Which of 12 crystals of space group P4mm has a density of 3.628 g/cm³, within 0.300 g/cm³? We calculate the density for one candidate at a time with r2SCAN in the unnamed code. The mean atomic mass needs no new calculation. The values for all candidates are these:

| candidate | mean atomic mass (u) |
|---|---|
| TaAlRhRu | 102.98 |
| W2Si3Ge | 87.43 |
| Zr2Nb2CN | 65.71 |
| TiTaV2Ge2 | 79.33 |
| TaVSi2As2 | 72.98 |
| WMoSi3Ge | 72.78 |
| BaSrCu2S2F2 | 56.77 |
| NbAlPtRu | 104.01 |
| HfTaV2Ge2 | 101.10 |
| ZrTaV2Ge2 | 86.55 |
| TiNbCN | 41.70 |
| Mg2ZnGeS4 | 39.36 |

Previous results for crystals of space group P4mm point to a simple trend, in which those with a higher mean atomic mass mostly also have a higher density. The choice of candidates follows this trend.

1. HfTaV2Ge2 goes first, with a density of 10.671 g/cm³.
2. Too high, so we move to a lower mean atomic mass and try Mg2ZnGeS4 (39.36 u). Its result is 3.663 g/cm³.

With this result inside the tolerance, the search has found its crystal after two runs.